The aim is to find the share of Ge replaced by Sn at which GeBiSbSe4 (single layer) has a film height of 10.504 Å to within 0.040 Å. Each run is a MACE-MPA-0 calculation in MACE. No settings other than 0, 33.3, 66.7 and 100 % can be run.

The first run, at 100 %, gives 11.186 Å. Too high a value from the first run, made at the outermost setting, leaves one side to search. Running 33.3 % next yields 10.506 Å. The search ends at 33.3 %, which gives 10.506 Å and so meets the target.